I want to find the biaxial strain in the (100) plane at which Cu2HgGeS4 (I-42m) has a volume per atom of 19.340 Å³, within 0.030 Å³. For this I use PBEsol in the unnamed code. Runs are possible at -2, -1, 0, +1 and +2 %, and at no other settings.

I begin at 0 %, which gives 19.464 Å³.

Since the value is too high and stretching a crystal usually gives it more volume, I shift to -2 %. The result there is 19.184 Å³.

A linear estimate based on the last two runs points to about -0.9 %. At -1 %, the nearest available setting, the result is 19.327 Å³.

This is close enough to the target of 19.340 Å³, and the search ends after three runs.